Question: which strain along [110] under uniaxial stress brings the uniaxial stress of FeN (zinc blende) to -2.759 GPa, within 0.300 GPa? We use PET-OMat-S calculations in UPET to find out. You can run the calculation at -1.6, -0.8, +0.8 and +1.6 %, but at no other setting.

Run 1 is at +1.6 %. We get 2.664 GPa. So far the result is too high. We use a known fact here: more stretching needs more tensile stress. This points to -0.8 %, which gives -1.447 GPa.

A linear estimate from the last two runs gives about -1.57 %. The nearest setting available is -1.6 %. There we get -2.808 GPa. This is within the tolerance, so the search ends.